**Screening films with (0001) faces by surface energy**

Which of 11 films with (0001) faces has a surface energy of 0.562 J/m², within 0.100 J/m²? We calculate the surface energy for one candidate at a time with EAM in LAMMPS.

The mean nearest-neighbour distance of every candidate is known from earlier calculations. The table lists them.

| candidate | crystal structure | film | mean nearest-neighbour distance (Å) |
|---|---|---|---|
| Co(0001) | P6_3/mmc | 4.0 Å | 2.501 |
| W2Mo5(0001) | R-3m | 19.0 Å | 2.697 |
| Ag3Au(0001) | P6_3/mmc | 7.1 Å | 2.830 |
| W4Mo(0001) | R-3m | 18.2 Å | 2.704 |
| Ru(0001) | hcp | 10.6 Å | 2.658 |
| Al3Cu2(0001) | P-3m1 | 15.0 Å | 2.444 |
| TiNi3(0001) | P6_3/mmc | 6.2 Å | 2.553 |
| Al(0001) | hcp | 11.7 Å | 2.818 |
| Ag(0001) | hcp | 19.1 Å | 2.878 |
| TaMo4(0001) | R-3m | 9.1 Å | 2.684 |
| Pb(0001) | hcp | 8.7 Å | 3.440 |

In films with (0001) faces, a larger mean nearest-neighbour distance tends to come with a lower surface energy. Earlier results show this, and it steers the next pick. We start with Ag3Au(0001), which gives 0.938 J/m². Since the value is too high, the next candidate has a larger mean nearest-neighbour distance. That is Ag(0001), with 2.878 Å. Its result is 0.616 J/m². This is the crystal we looked for.